For FeC5O5 (C2/c), which biaxial strain in the (100) plane gives a volume per atom of 15.52 Å³, within 0.06 Å³? I find out by running rVV10 calculations in the unnamed code. For this exercise, runs are possible at -2.4, -1.2, 0, +1.2 and +2.4 % only.

The first calculation is at +1.2 %. It gives 15.39 Å³.

The current result is too low. I use the fact that stretching a crystal usually gives it more volume to choose the side, and run +2.4 %. The result is 15.67 Å³. Neither +1.2 % nor +2.4 % gives a result within the tolerance, although they are neighbours and 15.52 Å³ lies between their results. There is no setting in between to try. The closest is +1.2 %, at 15.39 Å³, and a straight line between the two results suggests about +1.8 %.